The question here is the strain along [1-100] under uniaxial stress at which NbN (NiAs type) attains a Fermi velocity of 4.684 ×10⁵ m/s, within 0.001 ×10⁵ m/s, and it is answered by calculations with PBEsol in the unnamed code. Runs could be performed at -1.5, -0.75, 0, +0.75 and +1.5 % and at no other settings.

At 0 %, the first run yields 4.706 ×10⁵ m/s.

Since the value is too high and a single run gives no direction, a second one follows at +1.5 %, yielding 4.764 ×10⁵ m/s.

The last two runs, joined by a straight line, point to about -0.57 %. The closest available setting, -0.75 %, gives 4.684 ×10⁵ m/s.

That result is within the tolerance, and no further runs were needed.